For Ag (fcc), we look for the pressure at which the shortest interatomic distance comes to 2.896 Å, allowing a deviation of 0.003 Å. Each run uses r2SCAN in the unnamed plane-wave code. Calculations are available only at the following settings: -2, -1, 0, 0.9, 2.1, 4.5, 9, 15, 22.5 and 30 GPa.

Starting at 0 GPa, the calculation yields 2.902 Å.

So far the result is too high. We know that pressure usually brings the atoms closer together. Following that, the next run uses 0.9 GPa and yields 2.895 Å.

Here the result meets the target within the tolerance, and the search is complete after two runs.